We want to know the strain along a shortest lattice vector under uniaxial stress for which the electron affinity of As2Se3 (single layer) comes to 4.27 eV within 0.03 eV. Calculations with LDA, carried out in GPAW 26.7.0, will tell us. You are limited to the settings -2.4, -1.2, 0, +1.2 and +2.4 %, and no runs can be made at values in between.

A first run at 0 % gives a value of 4.56 eV. This is too high, and from a single run we cannot tell which way to go, so we make a second run at -1.2 %. It gives 4.42 eV. A straight line through the last two runs reaches the target at about -2.5 %. The nearest available setting is -2.4 %, and it gives 4.28 eV. The result is within the accepted tolerance, so we can stop.